# Finding the strain along [1-100] under uniaxial stress that gives Cd6Te4SeS (P3) a chosen mean nearest-neighbour distance

At what strain along [1-100] under uniaxial stress does the mean nearest-neighbour distance of Cd6Te4SeS (P3) come to 2.6665 Å, within 0.0006 Å? I answered this with PET-OMAD-S calculations in UPET 0.3.1. The calculations were limited to the settings -2.4, -1.2, 0, +1.2 and +2.4 %. Any answer therefore refers to one of these values rather than to a point in between.

I started at 0 %, which gives 2.6609 Å. It is known that stretching a crystal usually moves its atoms apart. As the result up to this point was too low, this pointed towards +2.4 %, which gave 2.6661 Å. This is within the tolerance, so the search ended here.